The task is to find, among 11 films with (010) faces, a crystal whose ionisation energy is 5.432 eV to within 0.080 eV. I run WC calculations in Quantum ESPRESSO for one candidate after another. All structures come from an earlier relaxation with PBEsol.

I start from the band gap of each candidate, known from earlier calculations:

```
candidate	crystal structure	film	band gap (eV)
Pb2TeS(010)	–	8 Å, S at the surface	0.5
Au2S3(010)	Fdd2	10.6 Å	0.3
Pb2TeSe(010)	–	8 Å, Se at the surface	0.5
SnS(010)	Pnma	8.0 Å	1.1
PbTe(010)	–	8 Å, Te at the surface	0.5
GaIn3N4(010)	Cm	8.6 Å	0.6
SiGeN2O(010)	Cm	8.9 Å	2.0
Al2B3P5(010)	Cm	6.8 Å	0.7
SnSiO4(010)	Cmmm	12.9 Å	1.5
Sc2TiSiO7(010)	Cm	4.3 Å	3.2
PbCO3(010)	–	8 Å, O at the surface	3.6
```

Within films with (010) faces, the earlier data show that a larger band gap usually means a higher ionisation energy. This guides which crystal I look at next.

My first calculation is for Pb2TeS(010), and it gives 4.787 eV. Since the value is too low, I choose a crystal with a larger band gap, namely SnSiO4(010) at 1.5 eV. Its result is 7.298 eV. A linear estimate based on the last two results points to a band gap of about 0.8 eV. With 0.7 eV, Al2B3P5(010) is the closest candidate left. It gives 5.463 eV. That matches the target of 5.432 eV, and I stop after three runs.